Which biaxial strain in the (110) plane brings SnO2 (rutile) to the target minimum direct gap?

The aim is to find the biaxial strain in the (110) plane at which SnO2 (rutile) reaches a minimum direct gap of 0.900 eV, to within 0.050 eV. We use PBEsol calculations, run in GPAW. We can only run the calculation at -2.4, -1.2, 0, +1.2 and +2.4 %.

The first run, at 0 %, gives 1.006 eV. That is too high, and one run does not tell us which way to go, so we try a second run at -2.4 %. It gives 1.478 eV. Since the last step made things worse, the next run is on the other side, at +2.4 %, and it gives 0.543 eV. The results at 0 % and +2.4 % bracket the target. We pick +1.2 %, between the two, and get 0.773 eV. The target of 0.900 eV lies between the results for 0 % and +1.2 %, which are neighbouring settings, but neither is within the tolerance. The closer one is 0 %, with 1.006 eV. A straight line between the two results reaches the target at about +0.5 %.